Which of the crystals that contain sodium had the wanted minimum direct gap

To find which of 9 crystals that contain sodium reached a minimum direct gap of 6.85 eV, within 0.09 eV, candidates were calculated singly with PBE0@PBE in GPAW 26.7.0. The atomic positions and cells came from an earlier relaxation with PBEsol. Each candidate's mean atomic mass was already available and is listed below.

| candidate | structure | mean atomic mass (u) |
|---|---|---|
| NaAgH2O2 | P2_12_12 | 27.48 |
| Na2ZrMoO6 | R3 | 32.91 |
| NaLiS | P4/nmm | 20.66 |
| Na2H6SeSO10 | P1 | 16.15 |
| Ba2NaClO6 | Fm-3m | 42.91 |
| Na2TaNbO6 | Fm-3m | 41.58 |
| Na2ZnSe2 | Ibam | 53.86 |
| NaLiTa2O6 | R3 | 48.78 |
| NaBiTe2 | R3m | 121.79 |

Previous calculations on crystals that contain sodium had shown a tendency for the minimum direct gap to be smaller when the mean atomic mass was higher. That tendency guided which candidate came next.

The search began with NaLiS, which gave 4.92 eV.

With the result too low, the next pick was Na2H6SeSO10, whose mean atomic mass was lower at 16.15 u. It gave 6.89 eV.

The match was close enough to 6.85 eV, and the search among the crystals ended with this one.